Strain along [111] under uniaxial stress as a means of setting the mean nearest-neighbour distance of Y4MgZnS8 (F-43m)

The following runs, performed with PBEsol in Quantum ESPRESSO 7.5, seek the strain along [111] under uniaxial stress that brings the mean nearest-neighbour distance of Y4MgZnS8 (F-43m) to 2.499 Å, with a tolerance of 0.001 Å. Calculations are available only at the following settings: -0.75, 0, +0.75 and +1.5 %.

A first calculation at +1.5 % returns 2.507 Å. So far the result is too high. It is known that stretching a crystal usually moves its atoms apart. The search therefore moves to 0 %, which yields 2.502 Å. A linear estimate based on the last two results places the target near -0.90 %. The closest setting that can be used is -0.75 %, and it yields 2.498 Å. The deviation from the target is within the tolerance, and the search stops here.

For reference, all runs are summarised below in chronological order.

```
strain (%)  mean nearest-neighbour distance (Å)
1.5                                       2.507
0                                         2.502
-0.75                                     2.498
```